Goal: a lattice parameter a of 3.099 Å for Ta2NbVN4 (P3m1), within 0.002 Å, by tuning the pressure. Calculations: PBE in Quantum ESPRESSO. For this, I am restricted to runs at 0, 1.5, 3, 4.5 and 6 GPa.

First setting tried: 3 GPa. Result: 3.115 Å. So far the result is too high. I know that pressure usually shortens the lattice parameters, so the next setting to try was 6 GPa. It gave 3.098 Å. Close enough to 3.099 Å. Search done.